Search for the strain along [100] under uniaxial stress that brings the transverse strain of HfTi3 (Imm2) to 0.326 %, within 0.070 %, using PET-MAD-S 1.6 calculations in UPET 0.3.1. Calculations are limited to the settings -2.4, -1.2, +1.2 and +2.4 %.

Starting at -2.4 % gives 0.726 %.

The result is too high, and a crystal that is stretched in one direction usually shrinks across it. Moved to -1.2 % accordingly, which gives 0.340 %. This is close enough to 0.326 %, so the search ends here, after two runs.